**The biaxial strain in the (0001) plane at which Sb2Te3 (R-3m) reaches a target in-plane stress**

At which biaxial strain in the (0001) plane does the in-plane stress of Sb2Te3 (R-3m) reach 1.3 GPa, within 0.1 GPa? PBE+D3(BJ) calculations in VASP 6.6.1 answer this. Only -2, -1, +1 and +2 % are available as settings for the runs.

A first run at −2 % returns −1.5 GPa. We know that more stretching needs more tensile stress. With the current value too low, this points to +1 %, which yields 0.7 GPa. The linear estimate from the last two runs points to about +1.8 %. We run at +2 %, the closest available setting, and obtain 1.3 GPa. The result meets the target 1.3 GPa within the tolerance, and we stop here after three runs.